Finding the pressure at which HfTiVN3 (P3m1) reaches a target lattice parameter a

Using VASP 6.6.1 with r2SCAN, we search for the pressure that gives HfTiVN3 (P3m1) a lattice parameter a of 3.038 Å, accepting any result within 0.003 Å of this value. Runs are available at 0, 4, 8 and 16 GPa and at no other setting.

At 0 GPa, the starting point of the search, the result is 3.069 Å. As the current result is too high and pressure usually shortens the lattice parameters, the search continues on the side this indicates, with 4 GPa. That run gives 3.053 Å. Drawing a straight line through the two most recent results, we estimate that the target is reached near 7.8 GPa. We therefore run at 8 GPa, the closest available setting, and obtain 3.039 Å. Since this falls inside the tolerance, the search ends, after three runs in total.